Which biaxial strain in the (0001) plane brings the volume per atom of Co2Ni2Cu (R-3m) to 10.78 Å³? We accept results within 0.05 Å³. Each run is done with the unnamed plane-wave code at the PBEsol level. Only the settings -3, -1.5, 0, +1.5 and +3 % are available for runs.

Starting point: 0 %. This gives 10.57 Å³. The search stands at a value that is too low. It is known that stretching a crystal usually gives it more volume. Following that, the next setting is +3 %. It gives 11.02 Å³. Drawing a straight line through the last two results gives about +1.4 %. The next run is at +1.5 %, the nearest option. The result is 10.80 Å³. That is close enough to 10.78 Å³. We stop after three runs.

The runs above are summed up in the next table. Rows follow the order of the runs.

| strain (%) | volume per atom (Å³) |
|---|---|
| 0 | 10.57 |
| 3 | 11.02 |
| 1.5 | 10.80 |